The task is to find which of 11 sheets that contain oxygen has an ionisation energy of 4.7 eV, within 0.3 eV. For this, the ionisation energy of one candidate after another is calculated with r2SCAN, using VASP. For each candidate, the mean nearest-neighbour distance has been calculated before. The values are as follows.

```
candidate                     form  mean nearest-neighbour distance (Å)
HfSnO3                single layer                                 2.09
K2O                   single layer                                 2.63
ZnMoTeO6              single layer                                 1.85
Tl2O       turned 180°, Tl over Tl                                 2.54
NbIBrO                single layer                                 2.30
CrClO                 single layer                                 2.10
WO2                   single layer                                 2.04
ZrHfO4                single layer                                 2.09
Cs2O                  single layer                                 2.86
SbAsO4                single layer                                 1.75
CdMoSeO6              single layer                                 1.81
```

Among sheets that contain oxygen, a larger mean nearest-neighbour distance has mostly been found together with a lower ionisation energy in earlier results. The search is guided by this rule.

A value of 1.7 eV is obtained for K2O, the first candidate. A smaller mean nearest-neighbour distance should bring the value up, so CrClO is chosen, with 2.10 Å. Its result is 6.5 eV. A linear estimate from the last two results gives a mean nearest-neighbour distance of about 2.30 Å for the target. Among those left, NbIBrO is nearest with 2.30 Å. It gives 5.6 eV. If a straight line is drawn through the last two results, the target is expected at a mean nearest-neighbour distance of about 2.50 Å. The closest candidate left is Tl2O (2.54 Å), for which 4.8 eV is obtained. This crystal is therefore the one that was looked for, and the search is complete.